## Selecting from crystals that contain lanthanum by longitudinal speed of sound

The workflow calculates the longitudinal speed of sound of 9 crystals that contain lanthanum, one at a time. It stops when a result lies within 0.1 km/s of 3.5 km/s. The calculations use MACE-MPA-0 in MACE 0.3.16.

Earlier calculations provide the starting data. The table lists the mean nearest-neighbour distance for each candidate.

| candidate | structure | mean nearest-neighbour distance (Å) |
|---|---|---|
| LaY3Cl12 | P-6 | 2.798 |
| La3Mg | Cu3Au type | 3.637 |
| LaSm | R-3m | 3.678 |
| LaGdSi4 | I-4m2 | 2.612 |
| KLaNb2O6 | P4/mmm | 2.191 |
| La2Br3Cl3 | P-3 | 2.981 |
| LaLuTaAsO8 | Cm | 1.959 |
| LaYRu4As4 | C2/m | 2.598 |
| LaFe2As2 | I4/mmm | 2.495 |

Among crystals that contain lanthanum, a larger mean nearest-neighbour distance mostly goes with a lower longitudinal speed of sound. The search uses this to choose the next candidate.

The first calculation is for LaLuTaAsO8. The longitudinal speed of sound is 5.8 km/s. This result is too high. The next candidate therefore has a larger mean nearest-neighbour distance. It is La2Br3Cl3, with a mean nearest-neighbour distance of 2.981 Å. Its result is 3.3 km/s. From the two latest results, a linear estimate puts the target at a mean nearest-neighbour distance of 2.899 Å. The next candidate is LaY3Cl12, whose mean nearest-neighbour distance is 2.798 Å. The calculation gives 3.5 km/s. The target of 3.5 km/s is met by this crystal. The search stops after three runs.